### Setting the strain along [0001] under uniaxial stress to hit a target band gap for MgZnO2 (R-3m)

The band gap of MgZnO2 (R-3m) should come to 2.65 eV, within 0.01 eV. I searched for the strain along [0001] under uniaxial stress that does this, using PBEsol in the unnamed code. We can only run it at -2.25, -1.5, -0.75 and 0 %.

I started at -0.75 %. That gave 2.62 eV. The value was too low. With one point I didn't know the direction, so I tried -1.5 %. That gave 2.65 eV. This lies within the tolerance of the target. The search took two runs.